Choosing the biaxial strain in the (10-10) plane that gives GaInSbN (R3m) its target density

Problem: at which biaxial strain in the (10-10) plane does the density of GaInSbN (R3m) reach 6.003 g/cm³, to within 0.007 g/cm³? This is answered by calculations with PBEsol in SIESTA. We may carry out runs at 0, +0.8, +1.6 and +2.4 % and at no intermediate or additional settings.

At 0 % the result is 6.096 g/cm³. At present the value is too high. It is known that stretching a crystal usually lowers its density, so the search moves to +0.8 %. This gives 6.053 g/cm³. A linear estimate from the last two runs puts the target near +1.73 %. We take the closest setting, +1.6 %, and obtain 6.008 g/cm³. That lies within the tolerance, and the search is complete after three runs.